Using Quantum ESPRESSO 7.5 and PBE, we search for the biaxial strain in the (0001) plane at which WMo7N8 (P-6m2) reaches a mean nearest-neighbour distance of 2.1603 Å within 0.0009 Å. Calculations are available only at the following settings: -0.8, 0, +0.8 and +1.6 %.

At +1.6 %, the first result is 2.1732 Å. Physics tells us that stretching a crystal usually moves its atoms apart. With the current value too high, the search moves to +0.8 %, which gives 2.1668 Å.

The linear estimate from the last two runs is about -0.01 %. Taking the nearest setting, 0 %, we find 2.1605 Å. Here the result meets the target within the tolerance, and the search is complete after three runs.

All of the runs discussed in the steps above are summarised in the table that follows, in the order they were made.

```
strain (%)  mean nearest-neighbour distance (Å)
1.6                                      2.1732
0.8                                      2.1668
0                                        2.1605
```